# Finding the biaxial strain in the (001) plane at which Al4Sb3P (Pmm2) reaches a target density

Calculations at the PET-OMat-S level in UPET were used to locate the biaxial strain in the (001) plane at which Al4Sb3P (Pmm2) attains a density of 3.77 g/cm³, to within 0.01 g/cm³. Runs can be carried out only at -1, 0, +1 and +2 %, with no intermediate settings.

At 0 %, the initial run returns 3.80 g/cm³. It is known that stretching a crystal usually lowers its density. As the value reached so far is too high, the search moves to the side this points to, where +1 % gives 3.76 g/cm³. The result lies close enough to 3.77 g/cm³ to fall within the tolerance, and no further runs are needed. Interpolated between the runs, the setting giving precisely 3.77 g/cm³ lies at about +0.75 %.